### Finding the shear strain between [100] and [001] that gives AlInAsP (Pmm2) the wanted mean nearest-neighbour distance

This search concerns AlInAsP (Pmm2). We want the shear strain between [100] and [001] at which its mean nearest-neighbour distance is 2.443 Å, within 0.001 Å. All runs use rSCAN in GPAW 26.7.0. Pick the setting from this list: 0, +1.5, +3 and +4.5 %. Other values cannot be run.

At 0 %, the first run gives 2.454 Å. The first run used the setting at one end of the range, and its value is too high. Only settings on one side are left. The next run uses +3 %. It gives 2.447 Å. From the last two runs, a straight line points to about +4.7 %. We use +4.5 %, the nearest available setting. The result is 2.443 Å. We are close enough to 2.443 Å now, so we stop. In total we made three runs.

The table below lists all runs in the order in which they were made.

```
strain (%)  mean nearest-neighbour distance (Å)
0                                         2.454
3                                         2.447
4.5                                       2.443
```